### Search among crystals that contain mercury for a chosen formation energy

Question: which of 12 crystals that contain mercury has a formation energy of -0.4028 eV/atom, within 0.0400 eV/atom? Method: rVV10 in the unnamed code, one candidate per run. For all candidates, the mean atomic mass is known in advance. It is listed here.

```
candidate,mean atomic mass (u)
ZnHg2S3 (P1),93.79
Hg8WSe6S (P3m1),143.40
CdHgS2 (P-6m2),94.28
LiHgB2C2 (P-3m1),42.20
MgZn2Hg3O6 (P3m1),71.07
Hg3Sb2S2Cl8 (C2/m),79.53
CdHg3O4 (Pm),97.27
Hg2SeS (Amm2),128.05
HgGe2Br6 (P-3m1),91.70
Hg3BiSbS2Cl8 (Cm),85.35
HgO (Pnma),108.29
Zn2HgS3 (P1),71.25
```

Earlier results for crystals that contain mercury show that a higher mean atomic mass mostly goes with a higher formation energy. This guides the choice of candidates. First candidate: HgGe2Br6, with a formation energy of -0.8098 eV/atom. The value falls short. Moving to a higher mean atomic mass, the next candidate is Hg2SeS (128.05 u). It gives 0.0256 eV/atom. Linear estimate from the last two results: mean atomic mass of about 109.41 u. Nearest remaining candidate: HgO, at 108.29 u. Result: -0.4106 eV/atom. This crystal is the one sought. The search ends.